**Finding the strain along [001] under uniaxial stress at which W3Si5Ge (Fmm2) reaches a target volume per atom**

We want to know at which strain along [001] under uniaxial stress the volume per atom of W3Si5Ge (Fmm2) comes to 13.721 Å³, allowing 0.010 Å³ either way. PBE calculations in GPAW will tell us. The available runs cover -3, -2, -1 and 0 %, and no other settings.

The first run, at -1 %, gives 13.903 Å³.

So far the value is too high. Since stretching a crystal usually gives it more volume, the next run uses -3 %, which gives 13.724 Å³. That meets the target of 13.721 Å³ within the tolerance, and the search ends.